Among 14 crystals that contain platinum, which one has a mean nearest-neighbour distance of 2.6188 Å? The tolerance is 0.0080 Å. Candidates are calculated one after another with PBE in VASP 6.6.1. The table below lists the mean atomic mass of each candidate, which is already known.

<table>
<tr><th>candidate</th><th>mean atomic mass (u)</th></tr>
<tr><td>PtW (P4/mmm)</td><td>189</td></tr>
<tr><td>Ti2AlPt2P (R3m)</td><td>91</td></tr>
<tr><td>Fe2Ni5Pt (Pmmm)</td><td>75</td></tr>
<tr><td>Ni3PtSi4 (P2_1)</td><td>60</td></tr>
<tr><td>In2Pt10TeC (Pmmm)</td><td>166</td></tr>
<tr><td>PdPtTe2Se2 (Pm)</td><td>119</td></tr>
<tr><td>CoPt3Ge4 (Pm)</td><td>117</td></tr>
<tr><td>Co2Ni6Pd3Pt (Pmm2)</td><td>82</td></tr>
<tr><td>Zn3GaPt3Sn (Amm2)</td><td>121</td></tr>
<tr><td>MnCoNiPt (Pmmm)</td><td>92</td></tr>
<tr><td>MnPtSi (half-Heusler)</td><td>93</td></tr>
<tr><td>FePdPt (P3m1)</td><td>119</td></tr>
<tr><td>Fe3Co2Pt (P-3m1)</td><td>80</td></tr>
<tr><td>MnCo2Pt (P4mm)</td><td>92</td></tr>
</table>

Earlier results indicate a rule for crystals that contain platinum. Those with a higher mean atomic mass mostly show a larger mean nearest-neighbour distance. The search relies on this rule.

First, Zn3GaPt3Sn is calculated. The result is 2.6471 Å. The result exceeds the target. So we choose CoPt3Ge4, whose mean atomic mass is lower at 117 u. Its result is 2.4544 Å. Too low, so we move to a higher mean atomic mass. The candidate is PdPtTe2Se2, at 119 u. The calculation yields 2.6164 Å. The tolerance is met by this crystal. The search took three runs in total.